Using rVV10 in the unnamed code, candidates from 10 crystals of space group C2/c are calculated one after the other until one has a density within 0.200 g/cm³ of 7.087 g/cm³. For guidance, the table gives the known mean atomic mass of every candidate.

\begin{tabular}{lr}
\hline
candidate & mean atomic mass (u) \\
\hline
CF4 & 17.60 \\
HgO & 108.29 \\
PtSe2O5 & 54.13 \\
HgH3CSO3 & 32.85 \\
FeC5O5 & 17.81 \\
SiF4 & 20.82 \\
GeF4 & 29.72 \\
SnF4 & 38.94 \\
PbF4 & 56.64 \\
ZnWO4 & 52.20 \\
\hline
\end{tabular}

Within crystals of space group C2/c, earlier results mostly pair a higher mean atomic mass with a higher density. The selection follows this.

First candidate: FeC5O5, with a density of 1.952 g/cm³. With the value too low, PbF4 comes next for its higher mean atomic mass of 56.64 u, and it gives 7.202 g/cm³. That matches the target within tolerance, and the search ends with this crystal.